This section looks for the strain along [1-100] under uniaxial stress at which YB2 (P6/mmm) has a volume per atom of 11.408 Å³. A deviation of 0.010 Å³ is allowed. The calculations use LDA in CP2K 2026.2. The set of possible settings is -1.5, -0.75, 0, +0.75 and +1.5 %, and no others can be run.

At 0 %, the first run gives 11.540 Å³. So far the result is too high. Since stretching a crystal usually gives it more volume, the next setting should be -0.75 %. The run with -0.75 % gives 11.477 Å³.

I drew a straight line through the last two results. It meets the target at about -1.57 %. The nearest setting is -1.5 %, which gives 11.414 Å³. This result is within the tolerance of the target. The search ends here.

The next table summarizes the runs. Each row is one run, in the order it was made.

\begin{tabular}{lr}
\hline
strain (\%) & volume per atom (Å³) \\
\hline
0 & 11.540 \\
-0.75 & 11.477 \\
-1.5 & 11.414 \\
\hline
\end{tabular}